Adjustment of biaxial strain in the (10-10) plane to reach a chosen mean nearest-neighbour distance for InN (wurtzite)

This section determines the biaxial strain in the (10-10) plane at which the mean nearest-neighbour distance of InN (wurtzite) reaches 2.1777 Å, within 0.0007 Å. The answer is obtained from PET-OMat-S calculations in UPET 0.3.1. The available runs are restricted to the settings -0.75, 0, +0.75 and +1.5 %.

The first run, at 0 %, gives 2.1845 Å. As the current value is too high and stretching a crystal usually moves its atoms apart, the search moves to −0.75 %. The result there is 2.1780 Å. This lies within the tolerance, and the search is complete after two runs.